The question is this. At which share of Se replaced by S does the lattice parameter c of BiSbTeSe2 (P2/m) reach 9.54 Å, within 0.01 Å? Calculations with LDA in CP2K 2026.2 will answer it. The choice of setting is limited. A run can be made at 0, 25, 50, 75 and 100 % only.

The search starts at 100 %, which gives 9.45 Å. The value from the first run is too low. That run used the outermost setting, so nothing lies further in that direction. We therefore turn to 50 %, and obtain 9.62 Å. Drawing a straight line through the last two points, we expect the target near 74 %. The run at 75 %, the nearest setting, gives 9.54 Å. That value falls within the tolerance, and the search stops here.